Calculations with r2SCAN+rVV10 in VASP 6.6.1 were used to find the biaxial strain in the (0001) plane that brought the band gap of BN (P6_3/mmc) to 4.095 eV, within 0.020 eV. Settings available for the runs: -1.5, 0, +1.5 and +3 %. Nothing in between could be run.

A first calculation at +1.5 % gave 3.984 eV. Since the value was too low and one run gave no direction, the next run was placed at +3 %. Result: 3.857 eV.

Fitting a straight line to the last two runs gave about +0.2 %. The closest setting on hand, 0 %, was run next and gave 4.108 eV. That met the target within the tolerance. The search was closed after three runs.